To find at which pressure the change in volume per atom of ZnTe (P6_422) comes to −8.25 %, within 0.40 %, we ran calculations with r2SCAN in VASP. The available settings are limited to 2, 4, 6 and 8 GPa, and no runs are possible between or beyond them.

A first run at 4 GPa gives −6.04 %. The value is above the target. With only one run it is not yet clear which direction lowers it, so the next run is at 6 GPa, which gives −8.48 %.

This meets the tolerance, and no further runs are needed. By interpolation between the runs, the setting for exactly −8.25 % is about 5.81 GPa.